Finding the biaxial strain in the (001) plane that gives In2SiGeO7 (Cm) a chosen minimum direct gap

This section determines the biaxial strain in the (001) plane that brings the minimum direct gap of In2SiGeO7 (Cm) to 2.677 eV within 0.010 eV. The calculations use PBEsol in GPAW 26.7.0. The calculations cover only the settings -3, -2, -1 and 0 %.

We start the search at 0 %, which gives 2.565 eV. With the first run at the outermost setting and its value too low, all remaining settings lie on a single side. The calculation therefore continues with −1 %, which yields 2.681 eV.

Here the result reaches the target of 2.677 eV within the tolerance, and the search ends. The runs, interpolated, give 2.677 eV exactly at about −0.97 %.